For Rh5B4 (P6_3/mmc), the strain along [11-20] under uniaxial stress is to be found at which the transverse strain equals 1.00 % within 0.09 %. To this end, a series of calculations is performed in MACE 0.3.16 with MACE-MPA-0. Runs were possible at -2, -1, +1 and +2 % only, and the discussion below is confined to these settings.

A first run is made at -1 %, yielding 0.47 %. At -2 %, the calculation gives 0.94 %. This setting was selected because the preceding value was too low and because a crystal that is stretched in one direction usually shrinks across it. This lies within the tolerance, and the search therefore ends after two runs.